At which strain along [010] under uniaxial stress does the band gap of AlInBN3 (P2_1) come to 2.29 eV, within 0.01 eV? Calculations with PBEsol, carried out in VASP, are used to answer this. Calculations can be carried out only at the following settings: -3.6, -2.4, -1.2 and 0 %.

The first run, at 0 %, gives 2.32 eV. The first run, at the extreme setting, gave a value that was too high, which leaves only one direction open. The run at -2.4 % comes next and yields 2.24 eV. A linear estimate from the last two results places the target at about -0.9 %. The closest setting available, -1.2 %, gives 2.29 eV. The result agrees with the target of 2.29 eV within the tolerance, so the search is complete after three runs.